Among 15 crystals of space group P2/m, a crystal with a formation energy of −1.20 eV/atom is sought, within a tolerance of 0.05 eV/atom. Each candidate is calculated in turn, with PBEsol in GPAW 26.7.0.

The mean atomic mass is already known for every candidate and is listed below.

```
candidate   mean atomic mass (u)
Al6CoCu4Ru                 48.01
NaLiV2Se4                  55.96
Nb3W                      115.64
TaW3Si8                    79.76
TiZnTe4                   103.94
CuAgAu2Sn4                130.02
BaCaMg4P4                  39.85
TiNb3                      81.65
WMo                       139.90
InAu3Bi                   182.94
MgInTe2I                  104.25
TaNb4Ru5                  105.79
ZrHf2TiN4                  69.01
MgCuHBr2                   49.73
Sc2AlInN4                  35.97
```

In earlier work on crystals of space group P2/m, crystals with a higher mean atomic mass have mostly shown a higher formation energy. The next candidate is chosen with this in mind.

The first calculation, for NaLiV2Se4, yielded −0.86 eV/atom. As the value is too high, the search moved to a lower mean atomic mass, choosing Sc2AlInN4 (35.97 u). The calculation gave −1.23 eV/atom. This identifies the crystal in question, and no further candidates were examined.